Which of the 8 films with (100) faces that contain bromine has a surface energy of 0.194 J/m², give or take 0.006 J/m²? I checked one candidate at a time with PET-MAD-S 1.6 calculations in UPET.

I have listed the mean nearest-neighbour distance for every candidate below, as known from earlier calculations.

| candidate | crystal structure | film | mean nearest-neighbour distance (Å) |
|---|---|---|---|
| ZrBrCl(100) | P4/nmm | 4.6 Å | 2.5021 |
| K5Br2Cl3(100) | C2/m | 19.9 Å | 3.0987 |
| Mg3Br4F2(100) | I4/mmm | 11.6 Å | 2.2575 |
| PbBrF(100) | P4/nmm | 8.3 Å | 2.5456 |
| Na5Br2Cl3(100) | C2/m | 9.1 Å | 2.7547 |
| CsLiBr2(100) | P4/nmm | 7.8 Å | 2.7943 |
| Cd3Br4F2(100) | I4/mmm | 15.8 Å | 2.4274 |
| SrBrF(100) | P4/nmm | 4.2 Å | 2.6539 |

To choose, I relied on what earlier results show for films with (100) faces that contain bromine: where the mean nearest-neighbour distance is larger, the surface energy is mostly higher too. I started with K5Br2Cl3(100), which gave 0.370 J/m². To bring the value down, I chose CsLiBr2(100), with a smaller mean nearest-neighbour distance of 2.7943 Å, and it gave 0.197 J/m². That puts it within the tolerance, so I stopped the search with this crystal.